### Determination of the biaxial strain in the (001) plane that gives ZrTi3O8 (C2/m) a prescribed in-plane stress

This entry determines the biaxial strain in the (001) plane at which ZrTi3O8 (C2/m) attains an in-plane stress of −4.43 GPa, within a tolerance of 0.80 GPa. The calculations use rigid-ion Morse and were run in LAMMPS. Only the settings -2, -1, +1 and +2 % are accessible to calculation.

A first calculation at +2 % yields 7.18 GPa.

At this stage the result is too high. It is known that more stretching needs more tensile stress, and the search therefore moves to −1 %, where the value is −3.94 GPa. This result agrees with the target of −4.43 GPa within the tolerance, and the search ends after two runs.